The question was at which biaxial strain in the (0001) plane the strain normal to the plane of WTeSe (P-6m2) would come to 0.94 %, with a tolerance of 0.09 %. Calculations with MACE-MPA-0+D3(BJ) in MACE were used to answer it. Runs could be carried out only at -1.5, -0.75, +0.75 and +1.5 %.

Starting at +1.5 %, the calculation returned −0.83 %. The value at that point was too low. Since a crystal that is stretched in a plane usually gets thinner across it, the next run used +0.75 %, which gave −0.42 %. From the last two runs, a linear estimate placed the target near −1.74 %. We used the closest available setting, −1.5 %, and obtained 0.94 %. This was within the tolerance, and the search ended there.

For reference, the runs described above are given below in the order in which they were performed.

```
strain (%)  normal strain (%)
1.5                     −0.83
0.75                    −0.42
−1.5                     0.94
```